We sought the biaxial strain in the (001) plane at which the mean nearest-neighbour distance of W5Si6Ge4 (Cm) reaches 2.617 Å, within 0.002 Å, using PBEsol calculations in the unnamed plane-wave code. Runs can be carried out only at -2, -1, 0, +1 and +2 %, with no intermediate settings.

At 0 %, the initial run returns 2.608 Å.

With the current value too low, the choice of the next setting follows from the fact that stretching a crystal usually moves its atoms apart. Accordingly, +2 % is calculated next and yields 2.618 Å.

The value is within the tolerance, which ends the search.

An exact value of 2.617 Å would correspond, by interpolation, to about +1.80 %.